# Finding the pressure that gave ZnPbS2 (R-3m) a set lattice parameter c

Calculations with PET-OMat-S in UPET 0.3.1 were used to find the pressure that brought the lattice parameter c of ZnPbS2 (R-3m) to 19.273 Å, within 0.020 Å. Settings available for the runs: 0, 2, 4 and 6 GPa. Nothing in between could be run.

A first calculation at 0 GPa gave 19.632 Å. Result too high. Because pressure usually shortens the lattice parameters, the search moved to 2 GPa, which returned 19.485 Å.

The last two results, joined by a straight line, put the target near 4.9 GPa. The next run was at 4 GPa, the closest available, and gave 19.365 Å. A linear estimate placed the target at about 5.5 GPa. The run was made at 6 GPa instead, as the nearest possible setting, and gave 19.259 Å. The result lay within the tolerance, so the search stopped there.